The question is at which share of Ga replaced by Al the entropy at 298 K of Ga2Au (antifluorite) reaches 35.9 J/(K·mol of atoms), within 0.6 J/(K·mol of atoms). I answered it with PET-OMAD-S calculations in UPET 0.3.1. The settings available are 0, 37.5, 50, 75 and 100 %. No other values can be run.

At 75 % the result is 33.2 J/(K·mol of atoms).

This falls short of the target. To find out which way to move, the next run is at 100 %, and it comes out at 30.2 J/(K·mol of atoms).

Fitting a straight line to the last two runs suggests 53 %. The closest setting on offer is 50 %, and the result is 36.3 J/(K·mol of atoms).

That meets the target within the tolerance, and the search ends here.